Finding the thickness of a hydrogen-capped film with (110) faces that gives SiGe (zinc blende) a chosen band gap

The aim is to find the thickness of a hydrogen-capped film with (110) faces at which the band gap of SiGe (zinc blende) reaches 1.180 eV, within 0.060 eV. Calculations with PBEsol in Quantum ESPRESSO answer this. Only the settings 3.9, 5.9, 7.8 and 9.8 Å are accessible in the calculations.

A first calculation is made at 9.8 Å. It yields 0.978 eV. The first run was made at an extreme setting. Its result was too low. This left only the settings on one side as candidates. The next choice was 7.8 Å, which gave 1.142 eV. The target was 1.180 eV, and this result lies within the tolerance. The search therefore ends.